Which of these 11 crystals that contain selenium has an effective electron mass of 0.165 mₑ, within 0.003 mₑ? We calculate the effective electron mass one candidate at a time with optB88-vdW in SIESTA 5.4.2.

For each candidate, the band gap is already known from earlier calculations, as listed here.

\begin{tabular}{lr}
\hline
candidate & band gap (eV) \\
\hline
Bi2TeSeS (Pm) & 0.439 \\
ZrTiSe3S3 (Pm) & 0.417 \\
Zn4TeSe3 (R3m) & 0.439 \\
MgZn2Se2S (I-4m2) & 1.970 \\
Ga2TeSe (Cm) & 0.364 \\
Cd2AsPSe6 (R3) & 0.828 \\
Cd7Se3S4 (R3m) & 0.621 \\
Zn3SeS2 (P3m1) & 1.378 \\
Mg3HgGe2Se8 (C2) & 0.852 \\
Ga2In2Se3S (P3m1) & 0.311 \\
Zn6Te2Se3S (P3m1) & 0.376 \\
\hline
\end{tabular}

Among crystals that contain selenium, a larger band gap has mostly gone with a larger effective electron mass in earlier results. That guides which candidate we try. Starting with Bi2TeSeS, we get 0.152 mₑ. Too low. We move to a larger band gap and take Cd2AsPSe6, with 0.828 eV, which gives 0.166 mₑ. That matches the target 0.165 mₑ within the tolerance, so this is the crystal we wanted.